**Target density of states near the Fermi level among crystals of space group Cmmm**

Which of 10 crystals of space group Cmmm has a density of states near the Fermi level of 1.133 states/eV per atom, within 0.030 states/eV per atom? The density of states near the Fermi level is calculated with LDA in SIESTA, one candidate at a time. The structures used here are those relaxed with r2SCAN.

Each candidate's mean atomic mass is known beforehand and listed below.

```
candidate   mean atomic mass (u)
WMo                        139.9
AgIr                       150.0
Al4NiPt2Ru                  82.2
NiIr                       125.5
HfTaMo4                    123.9
MnIr                       123.6
IrRuO4                      59.5
Al3RhRu2                    64.3
SrCu2O3                     43.8
LiTi3O4                     26.8
```

In earlier results for crystals of space group Cmmm, the density of states near the Fermi level is mostly higher where the mean atomic mass is higher. Candidates are chosen accordingly.

MnIr comes first and gives 1.000 states/eV per atom. The result is too low, so WMo follows, with a higher mean atomic mass of 139.9 u. It yields 0.556 states/eV per atom. The result for WMo goes the wrong way, showing that mean atomic mass is not all that counts. The search continues. Since the value is too low, the search moves to a higher mean atomic mass: AgIr (150.0 u), giving 1.126 states/eV per atom. This crystal meets the target 1.133 states/eV per atom within the tolerance and ends the search after three runs.